## Search over pressure for the band gap of Al2GaInO6 (R3)

This search looks for the pressure that gives Al2GaInO6 (R3) a band gap of 3.182 eV, with a tolerance of 0.010 eV. All runs use PBE in VASP. Runs are available only at 0, 2, 4 and 6 GPa.

A first calculation at 4 GPa yields 3.110 eV.

Too low, but the direction is not yet known, so the next run is at 6 GPa. It gives 3.186 eV.

This is within the tolerance. The search ends after two runs.